Search among 13 crystals that contain zinc for a formation energy of −1.463 eV/atom (tolerance 0.080 eV/atom). Each candidate run separately, SevenNet-l3i5 in SevenNet 0.13.0.

Listed below: candidates and mean atomic mass (known beforehand).

```
candidate   structure  mean atomic mass (u)
Mg4ZnO5          Immm                  24.3
ZnSe           P6_3mc                  72.2
Zn3In2O6          R3m                  47.4
MgZn7O8            Pm                  38.1
ZnSn3O4         Pm-3m                  60.7
ZnPb3S4         Pm-3m                 101.9
TiZnGaIr        F-43m                  93.8
Zn2Sn2SeS3       P3m1                  67.9
Zn5Sn2SeS6        R3m                  59.7
ZnSiAsP           R3m                  49.8
InGaZnO4          R3m                  44.8
Mn2ZnNi4Si       R-3m                  54.8
ZnAl4SnO8        C2/m                  30.0
```

The choice of candidates relies on earlier results for crystals that contain zinc, in which a higher mean atomic mass has mostly come with a higher formation energy.

Mn2ZnNi4Si first. Result −0.311 eV/atom. Too high, so the search moves to a lower mean atomic mass. Mg4ZnO5, with 24.3 u, gives −2.424 eV/atom. A line through the last two points gives mean atomic mass near 38.2 u. MgZn7O8, at 38.1 u, is nearest. Result −1.590 eV/atom. Linear estimate puts the mean atomic mass at about 40.2 u, so InGaZnO4 (44.8 u) is next. It gives −1.643 eV/atom. Away from the target with InGaZnO4, contrary to what mean atomic mass suggested. Continuing the search. To bring the result up, ZnSiAsP is calculated next, with a higher mean atomic mass of 49.8 u. It gives −0.019 eV/atom. From the last two results, linearly, target at mean atomic mass ≈ 45.4 u. Zn3In2O6 comes closest with 47.4 u and gives −1.439 eV/atom. Accepted as the crystal looked for. Total: six runs.